### The band gap of crystals that contain calcium: a search for a target value

Which crystal should we pick? The candidates are 11 crystals that contain calcium. The goal is a band gap of 1.911 eV, within 0.090 eV. We compute the band gap of each candidate separately, with LDA in CP2K. The structures used here were not relaxed with the same method. They had been relaxed with PBEsol first. To guide the choice, we use the mean atomic mass. It is known for all candidates, as listed below.

| candidate | mean atomic mass (u) |
|---|---|
| Ca2Ge (antifluorite) | 51 |
| CaAgAs (P-62m) | 74 |
| CaTi2PbO6 (Pmm2) | 44 |
| Ca3Mn2O7 (Cmcm) | 29 |
| Ca2Ti2MnO8 (C2/m) | 28 |
| CaMn2Ge2 (I4/mmm) | 59 |
| Ca6Ag6As5P (P-6) | 72 |
| CaCo2P2 (I4/mmm) | 44 |
| Ca3ZnO4 (P4/mmm) | 31 |
| Ca2MgCd3Sb4 (Cm) | 93 |
| Ca2In3As3 (P4mm) | 81 |

For crystals that contain calcium, past results show a trend. When the mean atomic mass is higher, the band gap is mostly smaller. We let this guide the search.

Candidate one is Ca3Mn2O7, with a result of 0.286 eV. Since the value is too low, a crystal with a lower mean atomic mass is chosen next. This is Ca2Ti2MnO8, with 28 u, and it gives 1.864 eV. This crystal meets the target, 1.911 eV, and we stop after two runs.